The question is which biaxial strain in the (001) plane brings the in-plane stress of CoSi2 (fluorite) to −2.6 GPa, within 0.3 GPa. Each run uses PBE in VASP 6.6.1. Runs can be made at -1.5, -0.75, +0.75 and +1.5 % and at no other settings.

The first run, at +1.5 %, gives 2.9 GPa. So far the result is too high, and more stretching needs more tensile stress. The search therefore moves to −0.75 %: −1.4 GPa. The last two runs, joined by a straight line, point to about −1.38 %. −1.5 % is the closest available and gives −2.8 GPa. That meets the target of −2.6 GPa within tolerance. The search stops here, after three runs.